Finding the right biaxial strain in the (0001) plane for a chosen volume per atom in Mg2Zn3O5 (R3m)

The aim is to find the biaxial strain in the (0001) plane that gives Mg2Zn3O5 (R3m) a volume per atom of 12.178 Å³, within 0.020 Å³. This is worked out with a series of calculations using PBE in VASP 6.6.1. The possible settings are -2.4, -1.6, -0.8 and 0 %. Runs at other values are not an option.

The first run, at 0 %, gives 12.317 Å³.

The value so far is too high. Since stretching a crystal usually gives it more volume, the next setting to try is -1.6 %, which gives 12.062 Å³.

A linear estimate from the last two runs points to about -0.87 %. The nearest setting we can use is -0.8 %, and it gives 12.190 Å³.

That is within the tolerance, so the search ends here after three runs.

Here is the full list of runs, set out in the order in which they were made.

\begin{tabular}{lr}
\hline
strain (\%) & volume per atom (Å³) \\
\hline
0 & 12.317 \\
-1.6 & 12.062 \\
-0.8 & 12.190 \\
\hline
\end{tabular}